Take AlGa2InO6 (R3). Which pressure gives it a minimum direct gap of 2.81 eV, to within 0.02 eV? We'll find out by running PBEsol in VASP 6.6.1. The choices are 0, 2, 4 and 6 GPa. Those are the only settings we can run.

At 0 GPa, the result is 2.70 eV. That's our starting point. Too low at the extreme setting. So we can drop that end and look only the other way. 4 GPa is next. The result is 2.86 eV. The straight line through the last two results reaches the target near 2.8 GPa. So next is 2 GPa, the closest we have. That gives 2.78 eV. Look at 2 GPa and 4 GPa. They are next to each other, and 2.81 eV lies between their results. But neither is within the tolerance. 2 GPa is closer, with 2.78 eV. If we join the two results with a straight line, we reach 2.81 eV at roughly 2.8 GPa.